Ga2InN3 (Cm): adjusting share of Ga replaced by Al to reach a prescribed lattice parameter b

The aim is to find the share of Ga replaced by Al at which the lattice parameter b of Ga2InN3 (Cm) reaches 3.2746 Å, within 0.0030 Å. This is determined by a series of PBEsol+D3(BJ) calculations in SIESTA 5.4.2. Calculations are available only at the following settings: 0, 25, 50, 75 and 100 %.

The search begins at 0 %, where the result is 3.2865 Å. The initial calculation was made at an extreme setting and produced a value above the target. This leaves only settings on one side, and the search proceeds to 50 %, for which the result is 3.2577 Å. A straight line through the last two results reaches the target at about 21 %. The nearest available setting, 25 %, gives 3.2726 Å. This is within the tolerance around the target, and no further runs are needed. The search required three runs in total.